I looked for a crystal among 10 crystals that contain phosphorus whose elastic constant C13 is 35.5 GPa, allowing 4.0 GPa either way, using MACE-MPA-0 in MACE on one candidate at a time. Below is the mean nearest-neighbour distance of each candidate, taken from earlier calculations.

| candidate | structure | mean nearest-neighbour distance (Å) |
|---|---|---|
| In8As4P3N | R3m | 2.50 |
| Pt4SbP7 | R3 | 2.31 |
| ZnGeP2 | P-4m2 | 2.37 |
| LiPd4Bi2P | P4/mmm | 2.59 |
| YAlP2 | P3m1 | 2.46 |
| MgIn2SbP | P6_3mc | 2.77 |
| KTiPI | R3m | 2.80 |
| Ag3PO3 | R3c | 1.94 |
| CoNiP2 | P4/mmm | 2.45 |
| ZnSiP2 | P-4m2 | 2.32 |

Among crystals that contain phosphorus, a larger mean nearest-neighbour distance has mostly gone with a lower elastic constant C13 in earlier results, so I let that guide which candidate to try.

The first run, on Ag3PO3, gives 55.7 GPa. That is too high, so I take a crystal with a larger mean nearest-neighbour distance: Pt4SbP7, with 2.31 Å. It gives 114.5 GPa. With Pt4SbP7 the value went the wrong way, contrary to the rule of thumb. The mean nearest-neighbour distance alone does not decide it, and I go on. To bring the value down I go to a larger mean nearest-neighbour distance: MgIn2SbP at 2.77 Å gives 37.0 GPa. That matches the target of 35.5 GPa, so the search ends here after three runs.